We search 9 crystals that contain phosphorus for one with a minimum direct gap of 0.462 eV (to within 0.050 eV), calculating candidates one by one with SCAN in VASP. The geometries used here come from earlier relaxations with PBEsol.

Each candidate's mean atomic mass is already available, as shown below.

<table>
<tr><th>candidate</th><th>mean atomic mass (u)</th></tr>
<tr><td>Rb2Ti2Cu2PN3 (Fmm2)</td><td>46.68</td></tr>
<tr><td>Cd2P3I (C2/c)</td><td>74.11</td></tr>
<tr><td>Al3In2P5 (Imm2)</td><td>46.55</td></tr>
<tr><td>AlGa5P6 (P31m)</td><td>46.79</td></tr>
<tr><td>Al2GaInP4 (P3m1)</td><td>45.30</td></tr>
<tr><td>AlIn3P4 (R3m)</td><td>61.92</td></tr>
<tr><td>AlIn4As3P2 (C2)</td><td>77.30</td></tr>
<tr><td>In2AsP (P-4m2)</td><td>83.88</td></tr>
<tr><td>In3As2P (Imm2)</td><td>87.55</td></tr>
</table>

Since earlier results for crystals that contain phosphorus mostly pair a higher mean atomic mass with a smaller minimum direct gap, we choose candidates accordingly.

1. The first result, for Rb2Ti2Cu2PN3, is 1.092 eV.
2. The value is above the target. The next candidate should have a higher mean atomic mass. AlIn3P4 has 61.92 u, and it gives 1.474 eV.
3. The result for AlIn3P4 moved away from the target, against the rule of thumb, so the mean atomic mass is not all that counts. We continue the search. To bring the value down, the search moves to a higher mean atomic mass and takes In2AsP (83.88 u), which gives 0.467 eV.

This crystal is the one we were looking for, and the search ends here after three runs.